The task is to find, among 11 crystals that contain potassium, a crystal whose mean nearest-neighbour distance is 1.96 Å within 0.06 Å. The calculations use MS2 in VASP. They are done one candidate at a time.

We already know the mean atomic mass of every candidate. It is listed below:

| candidate | structure | mean atomic mass (u) |
|---|---|---|
| KLaTi2O6 | I-42m | 37 |
| K2TaNbO6 | Fm-3m | 45 |
| K2SrSb2O7 | I4/mmm | 43 |
| KI | CsCl type | 83 |
| CsK3Au4 | Im-3m | 130 |
| KCl | rock salt | 37 |
| KNbO3 | R3m | 36 |
| Cs3KAu4 | Im-3m | 153 |
| K2ScBO4 | F-43m | 25 |
| RbKCl2 | P4/mmm | 49 |
| K3NaSe2O6 | P-3 | 33 |

For crystals that contain potassium, mean atomic mass and mean nearest-neighbour distance tend to rise together. A higher mean atomic mass mostly means a larger mean nearest-neighbour distance. This trend steers the search. The first candidate is CsK3Au4. Its mean nearest-neighbour distance comes out as 3.49 Å. The last result is too high. So the next candidate has a lower mean atomic mass: K2SrSb2O7, at 43 u. It gives 2.14 Å. Linear estimate from the last two results: mean atomic mass about 31 u. Closest remaining candidate K3NaSe2O6 (33 u) gives 2.04 Å. The linear estimate from the last two results is a mean atomic mass of about 25 u. Among the remaining candidates, K2ScBO4 is nearest, with 25 u. The result is 1.98 Å. This is the crystal we were looking for. Its result matches the target, 1.96 Å.